Finding the right strain along [0001] under uniaxial stress for a chosen band gap in Si4SnC5 (P3m1)

At which strain along [0001] under uniaxial stress does the band gap of Si4SnC5 (P3m1) reach 1.00 eV, give or take 0.01 eV? Calculations with PBE in GPAW 26.7.0 can answer that. The possible settings are -2, -1, 0, +1 and +2 %. Runs at other values are not an option.

The first run, at −2 %, gives 1.13 eV. The opening run sat at one end of the range of settings, and its value was too high. With only one direction left to explore, we move to −1 %, which produces 1.07 eV. The linear estimate from the last two runs is about +0.2 %. The nearest setting to that is 0 %, and the run there gives 1.00 eV. That is within the tolerance, so the search ends here after three runs.